## Candidates for a given ionisation energy among films with (11-20) faces

Among 11 films with (11-20) faces, a crystal with an ionisation energy of 4.828 eV, within 0.060 eV, is sought. Candidates are calculated one after the other with PBEsol in the unnamed code. Below, the candidates are listed together with their band gap, known from earlier calculations.

<table>
<tr><th>candidate</th><th>crystal structure</th><th>film</th><th>band gap (eV)</th></tr>
<tr><td>GaAlP2(11-20)</td><td>R3m</td><td>11.6 Å</td><td>1.074</td></tr>
<tr><td>GaAlAs2(11-20)</td><td>R3m</td><td>10.0 Å</td><td>0.682</td></tr>
<tr><td>BaNiF6(11-20)</td><td>R-3m</td><td>11.0 Å</td><td>1.072</td></tr>
<tr><td>CaFeSO(11-20)</td><td>P6_3mc</td><td>5.6 Å</td><td>0.182</td></tr>
<tr><td>MgZn3O4(11-20)</td><td>R3m</td><td>6.4 Å</td><td>1.674</td></tr>
<tr><td>Zn2Cd3Se2S3(11-20)</td><td>R3m</td><td>6.1 Å</td><td>1.795</td></tr>
<tr><td>Hg5Te2Se2S(11-20)</td><td>R3m</td><td>8.8 Å</td><td>0.605</td></tr>
<tr><td>GaIn2As3(11-20)</td><td>P3m1</td><td>6.3 Å</td><td>0.335</td></tr>
<tr><td>ZnBeS2(11-20)</td><td>R3m</td><td>7.2 Å</td><td>3.039</td></tr>
<tr><td>Ga2AsP(11-20)</td><td>P3m1</td><td>5.9 Å</td><td>0.855</td></tr>
<tr><td>InCuSe2(11-20)</td><td>R3m</td><td>6.1 Å</td><td>0.254</td></tr>
</table>

The selection is guided by a trend seen in earlier results for films with (11-20) faces: where the band gap is larger, the ionisation energy is mostly higher as well.

A first calculation was made for GaAlP2(11-20), giving 5.539 eV. Since the result was too high, GaAlAs2(11-20) was chosen next for its smaller band gap of 0.682 eV. A value of 5.140 eV was obtained. A linear estimate from the last two results places the target near a band gap of 0.375 eV. The closest remaining candidate is GaIn2As3(11-20), at 0.335 eV, for which 4.967 eV was obtained. That is too high, so the next candidate should have a smaller band gap: InCuSe2(11-20), with a band gap of 0.254 eV. It gives 4.869 eV. This crystal is therefore taken to be the one sought, and the search is concluded after four runs.